At which share of Cl replaced by Br does the formation energy of Cs2InBiCl6 (Fm-3m) reach −1.5505 eV/atom, within 0.0100 eV/atom? PET-OMat-S calculations in UPET answer this. The answer is limited to the computed settings, which are 0, 16.7, 66.7, 83.3 and 100 %.

The search begins at 0 % with a result of −1.5864 eV/atom. Because the first run, at the end of the range, gave too low a value, all remaining candidates lie on one side. The next is 66.7 %, with a result of −1.4188 eV/atom. A linear estimate through the last two points gives about 14 %, so the next run is at 16.7 %. It yields −1.5467 eV/atom. This is within the tolerance of the target, and the search ends after three runs.